Among 11 crystals of space group Cm, one with a formation energy of −0.477 eV/atom, within 0.060 eV/atom, is sought. Candidates are calculated one at a time with PBE in VASP. The table below lists the volume per atom of every candidate, taken from earlier calculations.

| candidate | volume per atom (Å³) |
|---|---|
| In4As2PN | 24.93 |
| In2Ge2Te4S | 28.97 |
| Hf2Ti2CN3 | 10.88 |
| ScAl2N3 | 11.81 |
| Si3GeSn4 | 28.26 |
| AlGaIn2As4 | 26.58 |
| ZrTaNbN3 | 11.16 |
| GaIn2Sb3 | 34.27 |
| Mg2CdCu3O6 | 12.61 |
| AlGaInAs3 | 25.53 |
| Ta3Mn8Hg | 13.29 |

Earlier results for crystals of space group Cm show that those with a larger volume per atom mostly have a higher formation energy. The choice of candidate follows this rule.

The search starts with In4As2PN, which gives −0.035 eV/atom.

Since the result lies above the target, the next candidate should have a smaller volume per atom. The choice is Ta3Mn8Hg (13.29 Å³), giving −0.063 eV/atom.

Too high. Moving to a smaller volume per atom, the next candidate is Hf2Ti2CN3 (10.88 Å³), which gives −1.556 eV/atom.

A straight line through the last two results puts the target at a volume per atom of about 12.62 Å³. Of the crystals left, Mg2CdCu3O6 comes nearest, at 12.61 Å³, and gives −1.214 eV/atom.

No untried candidate has a volume per atom between 12.61 Å³ and 13.29 Å³, the interval indicated by the results and by the rule guiding the search. The search therefore stops, with the −0.063 eV/atom of Ta3Mn8Hg as the nearest result.